**The mean nearest-neighbour distance of NiPdGe2 (P2_1/m) as a function of biaxial strain in the (001) plane: search for the target value**

At which biaxial strain in the (001) plane does the mean nearest-neighbour distance of NiPdGe2 (P2_1/m) come to 2.399 Å, within 0.001 Å? This is answered by PET-OMAD-S calculations carried out in UPET. Results can be obtained at 0, +1, +2 and +3 % and at no intermediate or additional settings.

At 0 %, a value of 2.390 Å is obtained. It is known that stretching a crystal usually moves its atoms apart. With the current value too low, +1 % was therefore chosen next, and 2.396 Å was obtained. The direction was right, but the change was too small. At +2 %, further on, 2.401 Å is obtained. The target of 2.399 Å is bracketed by the adjacent settings +1 % and +2 %, neither of which is close enough. The best available result is therefore 2.401 Å, from +2 %. A straight line between the two results reaches 2.399 Å at approximately +1.6 %.